This search targets a Debye temperature of 452 K, within 20 K, among 9 crystals of three elements. Each candidate is calculated separately with PBEsol in VASP.

The table lists the mean nearest-neighbour distance for every candidate, taken from previous calculations.

| candidate | structure | mean nearest-neighbour distance (Å) |
|---|---|---|
| K2AuP | Cmcm | 2.8335 |
| Mg2SnTe3 | Immm | 2.9761 |
| WTeO6 | P4/mmm | 1.8968 |
| GaAlP2 | I-42d | 2.3605 |
| HfPdPb | half-Heusler | 2.7545 |
| Sr2FeH6 | Fm-3m | 1.8269 |
| Al2PN | Pmc2_1 | 2.0252 |
| Cu2AgRh | P4/mmm | 2.5790 |
| In2PN | R3m | 2.2666 |

Earlier results for crystals of three elements show that a larger mean nearest-neighbour distance mostly goes with a lower Debye temperature, which guides the choice of candidates.

For WTeO6, the first candidate, the Debye temperature comes out as 641 K. Too high: the next candidate needs a larger mean nearest-neighbour distance. GaAlP2, at 2.3605 Å, yields 472 K. This is the crystal sought, and the search ends after two runs.